Matching the elastic constant C11 to a target across crystals of space group P-6m2

The goal is an elastic constant C11 of 90.18 GPa, to within 4.00 GPa, among 8 crystals of space group P-6m2. Candidates are calculated one after another with r2SCAN+D3(BJ) in the unnamed plane-wave code. For every candidate, the formation energy is already available from previous calculations and is listed below.

| candidate | formation energy (eV/atom) |
|---|---|
| WTeSe | -0.3179 |
| Ga2TeSe | -0.5192 |
| HfMoS4 | -1.2725 |
| WMoSe2S2 | -0.8303 |
| TaMoS4 | -1.1565 |
| Ga2SeS | -0.7481 |
| NbMoS4 | -1.1547 |
| WMoTe2Se2 | -0.3878 |

In earlier results for crystals of space group P-6m2, formation energies and elastic constants C11 mostly move in opposite directions: a higher formation energy, a lower elastic constant C11. The selection follows this trend.

We start with HfMoS4 and obtain 180.56 GPa.

Above the target. Next is Ga2TeSe, whose formation energy is higher at -0.5192 eV/atom, with a result of 90.19 GPa.

This crystal matches the target value 90.18 GPa, so the search stops after two runs.